The aim is to find the pressure for which Si3Ge3N8 (Cc) has a mean nearest-neighbour distance of 1.7397 Å, with a tolerance of 0.0020 Å. Each run is a calculation with PBE in VASP 6.6.1. Calculations are available only at the following settings: 0, 5, 10 and 20 GPa.

Starting at 0 GPa, we obtain 1.7638 Å.

Given that the value is too high and that pressure usually brings the atoms closer together, the appropriate next setting is 10 GPa. It yields 1.7397 Å. This meets the target within the tolerance. In total the search took two runs.